The aim is to find the biaxial strain in the (0001) plane at which SiGe (P3m1) has a maximum zone-centre phonon frequency without LO shift of 459 cm⁻¹, within 1 cm⁻¹. Method: PET-OMAD-S in UPET. Calculations can be done at -0.8, 0, +0.8 and +1.6 % and at no other setting.

The first run, at +0.8 %, gives 467 cm⁻¹.

That is too high, and one run does not show which way to go. A second run at +1.6 % gives 459 cm⁻¹.

The result lies within the tolerance, so no further run is needed.